For Sc2ZnPb (P4/mmm), we are looking for the strain along [100] under uniaxial stress that gives a Fermi velocity of 2.974 ×10⁵ m/s within 0.007 ×10⁵ m/s. Each run is an LDA calculation in FLEUR MaX-R8.1. All geometries come from an earlier relaxation with PBEsol. The available settings are 0, +1.5, +3 and +4.5 %, and nothing in between can be run.

Starting from 0 %, we get 3.089 ×10⁵ m/s.
A value that is too high from the very end of the range narrows things down to one side. Our next run therefore used +1.5 %, and it returned 3.068 ×10⁵ m/s.
We are heading the right way and need to go further, so the next run is at +4.5 %. It comes out at 2.944 ×10⁵ m/s.
The results at +1.5 % and +4.5 % bracket the target, so we tried +3 % in the middle ground and got 2.975 ×10⁵ m/s.
That is within the tolerance, so the search ends here after four runs.